## Finding the biaxial strain in the (001) plane that gives AlN (zinc blende) a chosen minimum optical phonon frequency

For AlN (zinc blende), the minimum optical phonon frequency is to reach 624.9 cm⁻¹, within 2.0 cm⁻¹. The biaxial strain in the (001) plane needed for this is found with PBEsol calculations in the unnamed code. Values can be obtained at -1.6, -0.8, +0.8 and +1.6 %, but not in between.

The first run, at -1.6 %, gives 656.5 cm⁻¹. Too high a result at the end of the range leaves only one direction open. The first run gave such a result. The next run therefore uses +0.8 %. It yields 636.8 cm⁻¹. By a linear estimate from the last two runs, the target lies at about +2.25 %. The next run is at +1.6 %, the closest setting. It gives 624.8 cm⁻¹. That is within the tolerance, so no further run is needed.

Every run described so far appears in the table below, in the order in which it was done.

```
strain (%),min. optical phonon at Γ (cm⁻¹)
-1.6,656.5
0.8,636.8
1.6,624.8
```